This search aimed to find the pressure that brings the band gap of B2SbAs (P-4m2) to 0.84 eV, within 0.01 eV. All runs used PBEsol in SIESTA. Only the settings 0, 4, 8 and 12 GPa were available for the runs.

We started at 0 GPa, which gave 0.90 eV.

After the first run at the end of the range gave too high a value, the only settings left were on one side of it. We ran 4 GPa next. The result was 0.86 eV.

This moved toward the target without reaching it, so we continued to 8 GPa. The result was 0.84 eV.

This was within the tolerance, so the search ended after three runs.